A screen of crystals that contain niobium by density of states near the Fermi level

The task is to find, among 14 crystals that contain niobium, one with a density of states near the Fermi level of 0.464 states/eV per atom, to within 0.020 states/eV per atom. Each candidate is calculated separately with r2SCAN in VASP 6.6.1.

Previous calculations provide the mean nearest-neighbour distance of each candidate. They are listed in the table below.

<table>
<tr><th>candidate</th><th>mean nearest-neighbour distance (Å)</th></tr>
<tr><td>NbAs (rock salt)</td><td>2.6278</td></tr>
<tr><td>Nb2GaC (P6_3/mmc)</td><td>2.3443</td></tr>
<tr><td>Nb2AlC (R-3m)</td><td>2.3603</td></tr>
<tr><td>TiTa2NbC4 (C2/m)</td><td>2.2020</td></tr>
<tr><td>Nb3Pt4 (I4/mmm)</td><td>2.7264</td></tr>
<tr><td>NbCr2MoN2 (P4mm)</td><td>2.0564</td></tr>
<tr><td>NbP2 (P6/mmm)</td><td>2.5334</td></tr>
<tr><td>HfTiNb2Si4 (Pm)</td><td>2.5079</td></tr>
<tr><td>Nb2Al3CuRu4 (Amm2)</td><td>2.5888</td></tr>
<tr><td>Zr2NbWC4 (C2/m)</td><td>2.2437</td></tr>
<tr><td>NbPt (R-3m)</td><td>2.8401</td></tr>
<tr><td>ZrHf2Nb (Pmm2)</td><td>2.9835</td></tr>
<tr><td>Ta3NbCN3 (Cm)</td><td>2.0105</td></tr>
<tr><td>Nb3Ru3Si2GeSn (Pm)</td><td>2.4736</td></tr>
</table>

Within crystals that contain niobium, the density of states near the Fermi level has mostly been higher where the mean nearest-neighbour distance is larger, according to earlier results. This rule, limited to crystals that contain niobium, steers the choice of candidates.

We begin with NbPt. Its density of states near the Fermi level comes out as 0.740 states/eV per atom.

Since the result lies above the target, we turn to a crystal with a smaller mean nearest-neighbour distance. This is HfTiNb2Si4, at 2.5079 Å, and it gives 0.453 states/eV per atom.

This crystal is the one that was looked for, so the search ends here.